# Finding the biaxial strain in the (0001) plane that gives Hf (hcp) a target in-plane stress

Target: an in-plane stress of −2.2 GPa for Hf (hcp), within 0.4 GPa. I vary the biaxial strain in the (0001) plane and calculate with PBEsol, using the unnamed plane-wave code. I have no settings other than -2, -1, +1 and +2 % to work with.

Starting point −2 %. Result: −4.5 GPa. Current result: too low. Because more stretching needs more tensile stress, the next setting is +1 %. It gives 2.1 GPa. A straight line through the last two runs reaches the target at about −1.0 %. The nearest setting available is −1 %, which gives −2.2 GPa. That meets the target of −2.2 GPa, and I end the search.

All runs described above are listed below in the order I made them.

```
strain (%)	in-plane stress (GPa)
-2	-4.5
1	2.1
-1	-2.2
```